Here 11 crystals of space group I-4m2 that contain phosphorus are searched for a bulk modulus of 50 GPa, within 2 GPa, with one candidate at a time calculated by LDA in CP2K. Values of the formation energy for all candidates are available from earlier calculations and appear below.

```
candidate  formation energy (eV/atom)
Al3P2N                         −0.779
AlGa2P3                        −0.497
GaIn2AsP2                      −0.250
Al2InP2N                       −0.573
Al3AsP2                        −0.585
Al2InAs2P                      −0.419
Al2BAs2P                       −0.229
In3As2P                        −0.207
GaIn2As2P                      −0.240
AlIn2AsP2                      −0.331
GaIn2Bi2P                      −0.019
```

Among crystals of space group I-4m2 that contain phosphorus, a higher formation energy has mostly gone with a lower bulk modulus in earlier results, and this guides the search. The first candidate is GaIn2As2P, and its bulk modulus comes out as 67 GPa. Next, because the value is too high, comes GaIn2Bi2P, whose formation energy of −0.019 eV/atom is higher. Its result is 50 GPa. Since this is within the tolerance of the target value, this crystal is the one that was looked for, found after two runs.